Adjustment of pressure to reach a chosen lattice parameter c for Si4Ge3Sn4C5 (P3m1)

This section determines the pressure at which the lattice parameter c of Si4Ge3Sn4C5 (P3m1) reaches 26.563 Å, within 0.030 Å. The answer is obtained from rev-vdW-DF2 calculations in VASP. The available runs are restricted to the settings 0, 1.5, 3 and 6 GPa.

The first run, at 0 GPa, gives 26.908 Å. The last value was too high. Because pressure usually shortens the lattice parameters, the search continued at 3 GPa, where the value is 26.561 Å.

The value is within the tolerance of the target, so the search stops here, after two runs in total. An interpolation between the runs gives about 2.98 GPa for exactly 26.563 Å.